Target minimum direct gap among crystals that contain gallium

This search goes through 13 crystals that contain gallium to find a minimum direct gap of 1.2 eV within 0.1 eV. The calculations use rVV10 in Quantum ESPRESSO, one candidate at a time. The geometries used here come from an earlier relaxation with PBE+D3(BJ).

The mean atomic mass is available for all candidates and appears in the following table.

```
candidate  structure  mean atomic mass (u)
GaInS2         P-3m1                  62.2
GaSe             R3m                  74.3
GaInSe2        P-3m1                  85.6
GaInS2           R3m                  62.2
Ga4Se3S         P3m1                  68.5
GaInSeS        P-6m2                  73.9
GaInSe2          R3m                  85.6
AlGa2B3N6       Amm2                  23.6
GaSe           P-6m2                  74.3
Ga3Se3N        P-62m                  65.7
ScGaCl6           R3                  40.9
Ga4TeSeS2       P3m1                  68.7
GaSe        P6_3/mmc                  74.3
```

For crystals that contain gallium, earlier results link the mean atomic mass to the minimum direct gap. Those with a higher mean atomic mass mostly have a smaller minimum direct gap. The search makes use of this trend.

The search starts with ScGaCl6, which gives 3.2 eV. The value lies above the target. The next choice is GaSe (R3m), with a higher mean atomic mass of 74.3 u. It gives 0.6 eV. A linear estimate gives a mean atomic mass of about 66.6 u. Among the remaining candidates, Ga3Se3N comes closest at 65.7 u. It gives 1.2 eV. This value is within the tolerance. The search ends with this crystal, after three runs.